We have 13 films with (11-20) faces and want one with an ionisation energy of 4.186 eV, within 0.100 eV. The ionisation energy is calculated for one candidate at a time, with HSE06@PBE using GPAW. The crystal structures were relaxed beforehand with PBE, a different method from the one used for these values.

Earlier calculations already give the band gap of each candidate, as listed in the table below.

| candidate | crystal structure | film | band gap (eV) |
|---|---|---|---|
| Y2Se2S(11-20) | P-6m2 | 6.6 Å | 1.364 |
| KBrO3(11-20) | R3m | 12.1 Å | 5.653 |
| CdZnS2(11-20) | P3m1 | 6.0 Å | 3.201 |
| AlBN2(11-20) | P3m1 | 4.3 Å | 3.191 |
| Al2TeC(11-20) | R3m | 11.0 Å | 1.348 |
| GeSn2Te2Se(11-20) | P3m1 | 8.7 Å | 1.066 |
| Li3As(11-20) | P6/mmm | 9.0 Å | 1.717 |
| BaHgO2(11-20) | R-3m | 4.2 Å | 4.166 |
| SiGe5(11-20) | P3m1 | 6.1 Å, H-capped | 1.893 |
| MgBeO2(11-20) | P3m1 | 9.1 Å | 5.091 |
| GaBAs2(11-20) | R3m | 3.7 Å | 2.058 |
| Ga2O3(11-20) | R-3 | 7.6 Å | 3.584 |
| Cs2O(11-20) | R-3m | 4.2 Å | 1.950 |

Earlier results for films with (11-20) faces show that those with a larger band gap mostly have a higher ionisation energy, and this guides the choice of candidates. For the first candidate, AlBN2(11-20), the ionisation energy is 5.843 eV. This is above the target. A smaller band gap should help. Li3As(11-20) has a band gap of 1.717 eV, and its result is 4.494 eV. A linear estimate from the two most recent results suggests a band gap of roughly 1.380 eV. The closest candidate left is Y2Se2S(11-20), at 1.364 eV, which yields 4.219 eV. With this result the search ends: this crystal is the one that was looked for.